Finding the pressure that gives Mg2SiGeN4 (I-4) the wanted lattice parameter c

I am looking for the pressure at which the lattice parameter c of Mg2SiGeN4 (I-4) comes to 8.324 Å (within 0.010 Å), using PBE in GPAW 26.7.0. For this question I am limited to the settings 0, 2.5, 5 and 10 GPa, and I cannot place runs between them.

I started at 0 GPa, which gives 8.384 Å. The value so far was too high. Since pressure usually shortens the lattice parameters, I moved to 2.5 GPa, on the side this points to, and obtained 8.323 Å. With that, the target of 8.324 Å is met within the tolerance, after two runs in total.